PET-OMAD-S calculations in UPET 0.3.1 are used to find the pressure at which the density of Mn (fcc) equals 9.054 g/cm³ to within 0.010 g/cm³. Runs are available at 0, 2, 4, 6 and 8 GPa and at no other settings.

The search opens with a run at 0 GPa, which gives 8.800 g/cm³. The value obtained so far is too low. Since pressure raises the density, the next run uses 4 GPa, which gives 8.932 g/cm³. Drawing a straight line through the last two points puts the target near 7.7 GPa. We run the closest available setting, 8 GPa, and obtain 9.053 g/cm³. With this result inside the tolerance, we stop after three runs.